This section determines which strain along [0001] under uniaxial stress brings the density of TaN (WC type) to 15.365 g/cm³ within 0.020 g/cm³, using LDA in SIESTA. Calculations are available only at 0, +1.5, +3 and +4.5 %.

At +4.5 %, the starting point, the value is 15.084 g/cm³. So far the value is too low. It is known that stretching a crystal usually lowers its density. The next run accordingly used +1.5 % and obtained 15.377 g/cm³.

This meets the target 15.365 g/cm³ within the tolerance, and no further run is needed. An interpolation between the calculated points puts exactly 15.365 g/cm³ at about +1.62 %.